VASP 6.6.1 calculations with PBEsol guide the search. The target is an entropy at 298 K of 37.8 J/(K·mol of atoms) for Pt (fcc), within 0.4 J/(K·mol of atoms). We vary the share of Pt replaced by Cu. We restrict the search to the settings we can compute, which are 0, 25, 50, 75 and 100 %.

We begin with 75 %. This gives 33.8 J/(K·mol of atoms). Too low. To find the direction we need a second point. At 25 % the result is 37.6 J/(K·mol of atoms). We are within the tolerance now, and the search stops after two runs.